Our question concerns CoMo2 (fluorite): what pressure brings its density of states near the Fermi level to 1.164 states/eV per atom, give or take 0.007 states/eV per atom? To find out, we run PBEsol calculations in VASP. Keep in mind that runs are available only at 0, 4, 8 and 16 GPa, so the answer has to be one of these values.

The first calculation, at 0 GPa, yields 1.303 states/eV per atom. Since the first run already sat at an end of the range and came out too high, the search can only move the other way. 8 GPa gives 1.230 states/eV per atom. If we draw a straight line through the two most recent results, it meets the target near 15.2 GPa. We therefore run at 16 GPa, the closest setting we can use, and get 1.167 states/eV per atom. That meets the target of 1.164 states/eV per atom: at 16 GPa the value is 1.167 states/eV per atom, and the search ends after three runs.